The task is to find the biaxial strain in the (001) plane at which TiSnPb2O6 (Fm-3m) has a density of 8.964 g/cm³, to within 0.010 g/cm³. The density is calculated with PBEsol in Quantum ESPRESSO. Runs are possible at -2.25, -1.5, -0.75 and 0 % and at no other setting.

Starting at -2.25 %, we obtain 9.046 g/cm³.

The value so far is too high. Since stretching a crystal usually lowers its density, the next setting to try is -1.5 %, which gives 8.967 g/cm³.

That result is close enough to 8.964 g/cm³, and the search stops after two runs.